**Finding the share of Pb replaced by Si that gives PbO2 (rutile) a set lattice parameter a**

Using PBEsol in Quantum ESPRESSO 7.5, we searched for the share of Pb replaced by Si giving a lattice parameter a of 4.63 Å for PbO2 (rutile), to within 0.04 Å. Runs were possible only at 0, 25, 50, 75 and 100 %.

We started at 75 %, which gave 4.42 Å.

The result fell short of the target. To find the direction, a second run followed at 100 %, which gave 4.20 Å.

From a straight line through the last two points, the target lay at about 51 %. The run at 50 %, the nearest setting, gave 4.64 Å.

This was within the tolerance, and the search ended after three runs.